Which of the crystals that contain hafnium had the wanted mean nearest-neighbour distance

We looked among 11 crystals that contain hafnium for one whose mean nearest-neighbour distance came to 2.118 Å, within 0.030 Å, calculating one candidate after another with PBEsol in GPAW.

Before the search, the mean atomic mass was on hand for all candidates:

| candidate | mean atomic mass (u) |
|---|---|
| HfWO5 (Pmc2_1) | 63.2 |
| Hf2Si4Ge3C3 (P3m1) | 60.3 |
| HfSi5Ge5C (Cm) | 57.8 |
| Hf4SnO10 (C2/m) | 66.2 |
| Hf3Ge2SnC2 (Pmm2) | 102.9 |
| HfC (zinc blende) | 95.3 |
| Zr2HfTiSi4 (Pmm2) | 65.1 |
| ZrHfO4 (P2_1/m) | 55.6 |
| Hf3N4 (C2/m) | 84.5 |
| HfSi2N4 (P2_1/m) | 41.5 |
| HfCo2 (cubic Laves) | 98.8 |

The choice of candidates drew on a pattern seen earlier in crystals that contain hafnium: where the mean atomic mass was higher, the mean nearest-neighbour distance was mostly larger as well.

The search began with HfCo2, which gave 2.538 Å. The value was too high, pointing to a lower mean atomic mass. The next candidate, Hf4SnO10 with 66.2 u, gave 2.179 Å. Joining the last two results with a straight line suggested a mean atomic mass near 60.7 u. Hf2Si4Ge3C3, at 60.3 u, was the nearest remaining choice and gave 2.133 Å. The match was close enough to 2.118 Å, and the search among the crystals ended with this one.